Search for the biaxial strain in the (0001) plane that yields a target strain normal to the plane in WMo3Se5S3 (P3m1)

This search addresses the biaxial strain in the (0001) plane at which WMo3Se5S3 (P3m1) attains a strain normal to the plane of 1.3 % (tolerance 0.1 %), using UPET 0.3.1 at the PET-MAD-S 1.6+D3(BJ) level. No settings other than -3, -1.5, +1.5 and +3 % were available for the calculations.

A value of -1.0 % results from the initial calculation at +3 %. The value obtained so far was too low. Since a crystal that is stretched in a plane usually gets thinner across it, the search was moved to -1.5 %, where 0.6 % was obtained. A linear estimate from the last two runs places the target near -3.5 %, so the closest available setting, -3 %, is used next and yields 1.3 %. With this value, the target of 1.3 % is reached within the tolerance after three runs, and the search was stopped.